LiNbO2 (P6_3/mmc): solving for the strain along [11-20] under uniaxial stress at a given band gap

Question: at which strain along [11-20] under uniaxial stress does the band gap of LiNbO2 (P6_3/mmc) reach 2.55 eV, within 0.01 eV? We answer it with calculations using G0W0@HSE06 in VASP 6.6.1. Structure relaxation was done separately, with r2SCAN. The available settings are -3, -2, -1 and 0 %. There are no runs at any other setting.

We start at 0 %. That gives 2.70 eV. Too high at an extreme setting means the search can only move one way. The next run uses -1 % and returns 2.65 eV.

On a straight line through the last two results, the target sits at about -3.0 %. At -3 %, the nearest setting, we get 2.53 eV. The target is bracketed by -3 % and -1 %. The run at -2 %, between them, gives 2.59 eV. -3 % and -2 % are neighbouring settings, and the target of 2.55 eV lies between their results. Neither result is within the tolerance, so no setting qualifies. The closest is -3 %, at 2.53 eV. A straight line between the two results reaches 2.55 eV at about -2.7 %.